### Search among crystals of space group C2/m for a target minimum direct gap

This search looked for a minimum direct gap of 4.564 eV, within 0.200 eV, among 12 crystals of space group C2/m. The minimum direct gap was computed candidate by candidate with r2SCAN+rVV10 in VASP 6.6.1. Structure relaxation had been done earlier with r2SCAN.

The table below gives the known mean atomic mass of every candidate.

| candidate | mean atomic mass (u) |
|---|---|
| Al2O3 | 20 |
| TiGe3O8 | 33 |
| Pb6Te2SeS3 | 139 |
| La2YAlO6 | 49 |
| Ca3V2O8 | 27 |
| LuYSi2O7 | 39 |
| Pb5SeS4 | 124 |
| HfMoN2O2 | 56 |
| Pb4SeS3 | 125 |
| Y2Si2O7 | 31 |
| C | 12 |
| Sc5GaN6 | 32 |

Earlier data on crystals of space group C2/m linked a higher mean atomic mass with a smaller minimum direct gap in most cases. This relation, limited to crystals of space group C2/m, directed the search. For Pb4SeS3, the first candidate, the result was 0.655 eV. Since the value fell short of the target, LuYSi2O7 was chosen for its lower mean atomic mass of 39 u. Its result was 5.239 eV. The last two results, joined by a straight line, pointed to a mean atomic mass of about 52 u. Among the remaining crystals, La2YAlO6 was closest at 49 u, giving 4.688 eV. Target met by La2YAlO6: 4.688 eV, after three runs.